### A crystal with the wanted band gap among crystals that contain aluminium

This entry follows a search through 13 crystals that contain aluminium for a band gap of 0.663 eV, within 0.100 eV. Each candidate is calculated in turn with vdW-DF2, using SIESTA 5.4.2. Before these calculations, all structures had been relaxed with PBE+D3(BJ).

The candidates and their known values of mean atomic mass are listed below.

| candidate | structure | mean atomic mass (u) |
|---|---|---|
| AlGa2In9Se12 | P31m | 89 |
| Al2BiSb | P4mm | 96 |
| Al2GaBN4 | P-6m2 | 24 |
| AlIn3Se4 | P3m1 | 86 |
| AlB7N8 | P-6m2 | 13 |
| Na2Al2Se3S | P3m1 | 46 |
| Al2GaIn9Se12 | P31m | 88 |
| Al2Ag2Se3S | P3m1 | 67 |
| K2Al2Se3S | P3m1 | 50 |
| Al2Tl2Se3S | P3m1 | 91 |
| AlIn3Bi2Sb2 | Fmm2 | 129 |
| AlGa2InS6 | Cm | 47 |
| AlB7N8 | Imm2 | 13 |

The choice is guided by earlier results for crystals that contain aluminium, where the band gap is mostly smaller when the mean atomic mass is higher. A first calculation for AlB7N8 (P-6m2) gives a band gap of 2.704 eV. That is too high, so next comes a crystal with a higher mean atomic mass: Al2GaIn9Se12, at 88 u. It gives 0.538 eV. Going by a linear estimate through the last two results, the target needs a mean atomic mass of about 84 u. Next is AlIn3Se4, closest at 86 u, which gives 0.707 eV. That matches the target of 0.663 eV, so the search ends here.